Cs2Pb2Br3Cl3 (Pmmm): the share of Br replaced by I that gives a volume per atom of 39.95 Å³ within 0.20 Å³ is sought. Each run uses LDA in the unnamed plane-wave code. We can compute at 0, 33.3, 66.7 and 100 %, and at no setting in between.

First run at 33.3 % gives 37.21 Å³.
Result too low, direction unknown. At 0 %: 36.09 Å³.
The result moved away from the target, so 66.7 %, on the other side, is next: 38.73 Å³.
Straight-line estimate: 98 %. Next run at 100 %, the nearest available, returns 39.84 Å³.
Close enough to the target of 39.95 Å³. Search finished.

The table below lists every run from this entry in order of execution.

| share replaced (%) | volume per atom (Å³) |
|---|---|
| 33.3 | 37.21 |
| 0 | 36.09 |
| 66.7 | 38.73 |
| 100 | 39.84 |